# Screening of crystals that contain silicon by density

The aim was to find which of 11 crystals that contain silicon had a density of 12.934 g/cm³, within 0.200 g/cm³. The density was calculated with LDA in GPAW for one candidate at a time.

For all candidates, the mean atomic mass was available beforehand. The values are listed below.

```
candidate           mean atomic mass (u)
YTaSi2O8 (I-4)                        38
SiGeSn2O8 (C2/m)                      39
Sc4ZrHfSi2O14 (Cm)                    33
Si3Ge (P3m1)                          39
SiGe3C4 (P-43m)                       37
HfSi3Ge2C2 (P3m1)                     54
SiO2 (I-4)                            20
Al2Si2TeS (P2/m)                      45
PdSi (Pnma)                           67
SiSeS (P3m1)                          46
LuOs2Si2 (I4/mmm)                    122
```

Earlier results for crystals that contain silicon showed that those with a higher mean atomic mass mostly had a higher density, and this guided the choice of candidates.

The first calculation, for SiGeSn2O8, yielded 6.407 g/cm³. The value lay below the target, so the search moved to a higher mean atomic mass. For LuOs2Si2, with 122 u, the calculation gave 12.922 g/cm³. The value agreed with the target of 12.934 g/cm³, so this crystal was taken as the one sought.